For GaCuO2 (R-3m), the biaxial strain in the (0001) plane is sought at which the basal-plane lattice thermal conductivity at 300 K comes to 9.4 W/(m K), within 0.3 W/(m K). Each run is a calculation with PET-OMat-S in UPET 0.3.1. The set of settings at which calculations were possible is limited to -1.2, 0, +1.2 and +2.4 %.

The first calculation, at 0 %, gives 13.2 W/(m K). Being too high, the first value calls for a second run, since the appropriate direction cannot be inferred from one result. At +1.2 %, the value is 11.2 W/(m K). A straight line through the preceding two runs meets the target at approximately +2.3 %. Since +2.4 % is the nearest setting available, the calculation is made there, giving 9.4 W/(m K). Since this agrees with the target of 9.4 W/(m K) to within the tolerance, the search concludes after three runs.